Target: a band gap of 1.66 eV, within 0.10 eV, among 10 films that contain aluminium. Calculations are PBEsol in GPAW, one candidate per run.

Here is the mean nearest-neighbour distance of each candidate, as known from earlier work:

| candidate | crystal structure | film | mean nearest-neighbour distance (Å) |
|---|---|---|---|
| SrAl4(100) | I4/mmm | 8.8 Å | 2.7941 |
| TiAl2Cu(110) | P4/mmm | 4.0 Å | 2.5597 |
| Al6SbAs2P3(100) | C2 | 18.0 Å | 2.4057 |
| ZnAl4Pd(11-20) | R-3m | 4.2 Å | 2.5174 |
| AlCuS2(110) | I-42d | 3.7 Å | 2.2155 |
| Ti2AlGa(110) | Pmmm | 4.6 Å | 2.7162 |
| Al2O3(010) | Pbcn | 4.8 Å | 1.8235 |
| InAlN2(010) | Pna2_1 | 6.6 Å | 1.9017 |
| AlBP2(11-20) | P3m1 | 3.5 Å | 1.9760 |
| Al2CO(11-20) | P-6m2 | 5.2 Å | 1.9390 |

Among films that contain aluminium, a larger mean nearest-neighbour distance has mostly gone with a smaller band gap in earlier results, so I let that guide the choice.

Candidate 1 is ZnAl4Pd(11-20). Result: 0.00 eV.

Too low. I moved to InAlN2(010), whose mean nearest-neighbour distance is smaller (1.9017 Å), and got 1.30 eV.

To bring the value up I chose Al2O3(010), whose mean nearest-neighbour distance of 1.8235 Å is smaller. Its result is 2.42 eV.

I am closing this search without a match. Going by the results so far and the rule I used to pick candidates, the crystal I want should have a mean nearest-neighbour distance between 1.8235 Å and 1.9017 Å, but none of the untried candidates falls in that range. The closest I got, after three runs, was 1.30 eV, for InAlN2(010).